### Dependence of the density of states near the Fermi level of Ca (I4/mmm) on strain along [001] under uniaxial stress

This section determines the strain along [001] under uniaxial stress at which the density of states near the Fermi level of Ca (I4/mmm) reaches 1.552 states/eV per atom, within 0.008 states/eV per atom. The question is answered by calculations with PBE in Quantum ESPRESSO. For this purpose, computations are limited to the values -2, -1, 0, +1 and +2 %.

An initial calculation at −1 % yields 1.443 states/eV per atom.

As the value is too low and the direction of change is not yet known, a second run at +1 % is performed, with a result of 1.521 states/eV per atom.

According to a linear estimate from the last two runs, the target lies at about +1.8 %. The calculation is carried out at +2 %, the nearest available setting, and produces 1.552 states/eV per atom.

With this result the target of 1.552 states/eV per atom is met within the tolerance, and the search is complete.